### Finding the strain along [001] under uniaxial stress that gives SiO2 (rutile) the minimum direct gap we want

Our task is to find the strain along [001] under uniaxial stress at which SiO2 (rutile) has a minimum direct gap of 6.33 eV, within 0.02 eV. We shall do this by running r2SCAN calculations in Quantum ESPRESSO. The crystal structures used here had already been relaxed with PBEsol, which is a different method. Each calculation has to use one of the settings listed here: -3, -2, -1 and 0 %.

Our first calculation is at -3 %. The result is 6.46 eV. Our first run sat at one end of the range of settings, and the value it gave was too high. The only way forward is towards the other end, so we try -1 % next and obtain 6.19 eV. Fitting a straight line to the last two runs puts the target at about -2.0 %. Running at the nearest available setting, -2 %, we obtain 6.33 eV. The result is close enough to the target value of 6.33 eV, so no further runs are needed.